Finding the biaxial strain in the (001) plane that gives AlGa2N3 (I-4m2) a chosen strain normal to the plane

We want to find the biaxial strain in the (001) plane at which AlGa2N3 (I-4m2) has a strain normal to the plane of 0.5 %, with a tolerance of 0.1 %. To do this, we run PET-MAD-S 1.6 calculations in UPET 0.3.1 at several settings. The calculations can only be run at the following settings: -1, -0.5, +0.5 and +1 %.

We begin at -1 % and obtain 1.0 %.

The result so far is too high. Since a crystal that is stretched in a plane usually gets thinner across it, the next setting should lie on the side that corrects this, so we ran -0.5 %, which gave 0.5 %.

This meets the target within the tolerance, and the search stops here. All together, two runs were made.